Using SevenNet 0.13.0 at the SevenNet-0 level, we looked for a crystal among 12 crystals that contain hafnium whose maximum zone-centre phonon frequency without LO shift is 303.71 cm⁻¹, within 20.00 cm⁻¹, one calculation at a time. Each candidate's mean atomic mass, already known, is given below.

```
candidate            mean atomic mass (u)
HfSiGeSnO8 (I-4m2)                   43.8
ZrHf3O8 (P-4m2)                      62.9
MgHfZnSe4 (C2/m)                     83.4
HfNiRuSi2 (I-4m2)                    78.9
Zr5Hf2N7 (R-3m)                      65.1
Hf3Co4Ni2Si6 (F222)                  70.5
Hf2SiC (Imm2)                        99.3
BaHfTi2O7 (Imma)                     47.6
HfGeSe4 (I4_1/a)                     94.5
ZrHfSeC (R3m)                        90.2
ZrHfGe2O8 (Cm)                       45.2
HfC (rock salt)                      95.3
```

Among earlier results for crystals that contain hafnium, those with a higher mean atomic mass mostly have a lower maximum zone-centre phonon frequency without LO shift, which guides the choice here. The first candidate is HfSiGeSnO8, with a maximum zone-centre phonon frequency without LO shift of 933.94 cm⁻¹. That is too high, so next is a crystal with a higher mean atomic mass: HfGeSe4, at 94.5 u. It gives 206.68 cm⁻¹. From the last two runs, a linear estimate points to a mean atomic mass of about 87.7 u. ZrHfSeC, with 90.2 u, is closest among the rest and yields 430.58 cm⁻¹. The closest result was 206.68 cm⁻¹, obtained for HfGeSe4. That is not close enough, as the results and the guiding rule indicate a mean atomic mass between 90.2 u and 94.5 u, and no candidate left untried lies in that range. The search therefore closes without a result.